**AlGaPN (Cm): biaxial strain in the (001) plane needed for a chosen in-plane stress**

Target: an in-plane stress of 3.18 GPa for AlGaPN (Cm), within 0.30 GPa, to be reached by adjusting the biaxial strain in the (001) plane. Runs use PBEsol in VASP. Calculations are available at -1.6, -0.8, +0.8 and +1.6 % and at no other settings.

At -0.8 % the result is -1.62 GPa. Next run: +1.6 %, chosen because the value is too low and more stretching needs more tensile stress. It gives 3.06 GPa. This is within the tolerance, so the search ends.